Using MACE-MPA-0 in MACE 0.3.16, we search for the share of Pd replaced by Pt that brings the density of Ni4Pd (R-3m) to 10.201 g/cm³, accepting any result within 0.100 g/cm³. Only the settings 0, 33.3, 66.7 and 100 % are available for runs.

Our first calculation was done at 100 %. It gives 11.716 g/cm³.

The first run already used the setting at the end of the range, and its value came out too high. Only settings on one side remain, so the next run used 33.3 %, which gave 10.226 g/cm³. The target is met at 33.3 % with 10.226 g/cm³. In total the search needed two runs.